Among 13 gallium vacancies, I wanted to find one with a defect formation energy of 4.1 eV, allowing 0.2 eV. Rather than calculating all of them, I computed the defect formation energy with PET-OMat-S+D3(BJ) in UPET for one candidate after another. For each candidate I already have the outward shift of the neighbours from previous calculations, which the following table lists.

| candidate | crystal structure | defect | mean outward shift of neighbours (Å) |
|---|---|---|---|
| Al2GaP3 | Cm | Ga vacancy (site 2 of 2), cell of 23 atoms | 0.230 |
| AlGaIn2N4 | I-42m | Ga vacancy, cell of 31 atoms | 0.333 |
| Ga3In5Se5S3 | Cm | Ga vacancy (site 1 of 3), cell of 31 atoms | -0.590 |
| Ga5SbAsP3 | R3m | Ga vacancy (site 5 of 5), cell of 29 atoms | -0.516 |
| GaAlN2 | P3m1 | Ga vacancy (site 2 of 2), cell of 31 atoms | 0.145 |
| Sc3GaO6 | R-3 | Ga vacancy, cell of 39 atoms | 0.115 |
| GaIn3Se4 | P3m1 | Ga vacancy (site 2 of 2), cell of 47 atoms | -0.573 |
| GaIn2P3 | P3m1 | Ga vacancy, cell of 23 atoms | -0.154 |
| GaSBr | Pmmn | Ga vacancy, cell of 23 atoms | 0.111 |
| Ga3InSe4 | P3m1 | Ga vacancy (site 1 of 3), −1% biaxial strain in the (0001) plane, cell of 31 atoms | -0.472 |
| Al3Ga2As2P3 | Cm | Ga vacancy (next to 2 As and 2 P), cell of 29 atoms | -0.247 |
| Ga2In3As2P3 | R3m | Ga vacancy (next to 3 As and 1 P), cell of 29 atoms | -0.196 |
| GaInSb2 | P-4m2 | Ga vacancy (site 1 of 2), cell of 23 atoms | -0.406 |

Among gallium vacancies, a larger outward shift of the neighbours has mostly gone together with a higher defect formation energy in earlier results, and I let this guide my choice.

For the Ga vacancy in GaIn3Se4, the first candidate, I obtain 1.9 eV. As the value is too low, I went on to the Ga vacancy in Ga2In3As2P3, whose outward shift of the neighbours of -0.196 Å is larger. The calculation gives 3.5 eV. From the last two results, a linear estimate gives an outward shift of the neighbours of about -0.055 Å for the target. The candidate left with the closest outward shift of the neighbours is the Ga vacancy in GaIn2P3 (-0.154 Å), and it gives 4.1 eV. This is the crystal I was looking for, so the search ends here, after three runs.